At what biaxial strain in the (001) plane does KLaTi2O6 (I-42m) reach a minimum direct gap of 1.86 eV, to within 0.01 eV? Calculations with PBE in VASP 6.6.1 can settle this. You can't pick an arbitrary value here. Runs are possible only at -0.8, 0, +0.8 and +1.6 %.

The first run, at 0 %, gives 1.91 eV. Too high, but a single run doesn't show the trend. A second run at +0.8 % gives 1.86 eV. The result is within the tolerance around the target, which ends the search after two runs.